# Lattice parameter b of Ba3Ti2SnO9 (Cmmm) as a function of pressure

The objective is a lattice parameter b of 17.11 Å for Ba3Ti2SnO9 (Cmmm), to within 0.02 Å, by adjusting the pressure. Each run is a PBE calculation in Quantum ESPRESSO 7.5. Calculations are available only at the following settings: 0, 2.5, 5 and 10 GPa.

An initial run is made at 0 GPa and gives 17.28 Å.

At this stage the result is too high. It is known that pressure usually shortens the lattice parameters. The search therefore moves to 5 GPa, where the value is 17.11 Å. The result agrees with the target of 17.11 Å within the tolerance, so no further runs are needed.